The task is to determine the biaxial strain in the (001) plane that brings the band gap of AlAs (zinc blende) to 1.900 eV ± 0.009 eV, by calculations with G0W0@PBE in VASP. The structures used here are those obtained by relaxation with PBEsol. Calculations are available only at -2.25, -1.5, -0.75 and 0 %.

At -0.75 %, the starting point, the result is 1.957 eV. A second point is needed, as the first is too high and says nothing about the trend. At -2.25 % the value is 1.830 eV. The last two runs, joined by a straight line, meet the target near -1.42 %. Of the available settings, -1.5 % is closest. It gives 1.895 eV. The search ends here, after three runs. The result is within the tolerance.

The runs described above are listed below in the order in which they were made.

| strain (%) | band gap (eV) |
|---|---|
| -0.75 | 1.957 |
| -2.25 | 1.830 |
| -1.5 | 1.895 |